Picking one of the crystals that contain aluminium by its electronic permittivity

Which of 13 crystals that contain aluminium has an electronic permittivity of 6.70, within 0.20? The electronic permittivity is computed one candidate at a time with PBE in VASP. Each candidate's minimum direct gap, from earlier calculations:

<table>
<tr><th>candidate</th><th>structure</th><th>minimum direct gap (eV)</th></tr>
<tr><td>HfAl2SnO6</td><td>P4/mmm</td><td>2.2</td></tr>
<tr><td>TaAlO4</td><td>Cmmm</td><td>1.9</td></tr>
<tr><td>Al3GaAs2P2</td><td>Pmm2</td><td>1.5</td></tr>
<tr><td>Al3GaS6</td><td>R3</td><td>2.1</td></tr>
<tr><td>NaAlH4</td><td>I4_1/a</td><td>4.7</td></tr>
<tr><td>SrLi3AlTe4</td><td>P-43m</td><td>1.4</td></tr>
<tr><td>Al7As5P2</td><td>R3m</td><td>2.0</td></tr>
<tr><td>Al5BN6</td><td>R32</td><td>3.5</td></tr>
<tr><td>Al2InP3</td><td>Pmm2</td><td>1.6</td></tr>
<tr><td>ScAl2N3</td><td>Cmc2_1</td><td>3.0</td></tr>
<tr><td>Al3As2P</td><td>I-4m2</td><td>1.8</td></tr>
<tr><td>Al3GaP4</td><td>P-43m</td><td>1.7</td></tr>
<tr><td>Al5AsP4</td><td>I-4</td><td>2.0</td></tr>
</table>

The choice uses a trend from earlier results for crystals that contain aluminium: where the minimum direct gap is larger, the electronic permittivity is mostly lower.

1. Starting with Al3As2P: 9.06.
2. Since the value is too high, the next candidate is ScAl2N3, whose minimum direct gap is larger (3.0 eV). Result: 5.44.
3. Fell short. Next, HfAl2SnO6, whose minimum direct gap is smaller at 2.2 eV, gives 6.79.

This crystal fits, so the search stops.